We calculate the volume per atom of 9 crystals of four elements one by one with Stillinger-Weber in LAMMPS until one reaches 26.72 Å³ within 0.20 Å³. Each candidate comes with a known mean atomic mass, collected in the table below.

| candidate | mean atomic mass (u) |
|---|---|
| ZnCd2Se2S (I-4m2) | 80.03 |
| Hg4TeSeS2 (Pmm2) | 134.13 |
| CdHg4Te4S (Cm) | 145.72 |
| Zn2Cd3Hg3Se8 (Cmm2) | 106.35 |
| Zn4HgSe2S3 (Cm) | 71.62 |
| Cd2HgSeS2 (Cm) | 94.75 |
| ZnCd2HgS4 (P-4m2) | 77.38 |
| Zn5TeSe2S2 (R3m) | 67.66 |
| Zn3HgTe2Se2 (Cm) | 101.23 |

Earlier results establish a rule that holds for crystals of four elements: the mean atomic mass and the volume per atom mostly rise together. This rule steers the search.

The first candidate is CdHg4Te4S, and its volume per atom comes out as 31.78 Å³.

The value exceeds the target, so we move to Zn3HgTe2Se2, whose mean atomic mass of 101.23 u is lower. It gives 26.77 Å³.

This crystal is the one the search looks for, so it ends here.